## Which biaxial strain in the (111) plane gives BP (zinc blende) the wanted density

The aim was to find the biaxial strain in the (111) plane at which the density of BP (zinc blende) reached 3.17 g/cm³, within 0.01 g/cm³. Calculations with PBEsol in GPAW 26.7.0 were used. Runs were possible only at -4.5, -3, -1.5 and 0 %.

Run 1 was made at 0 % and gave 3.00 g/cm³. The last value came out too low. As stretching a crystal usually lowers its density, the appropriate side was clear, and −3 % produced 3.17 g/cm³. The tolerance was met at this point, and the search for 3.17 g/cm³ was complete.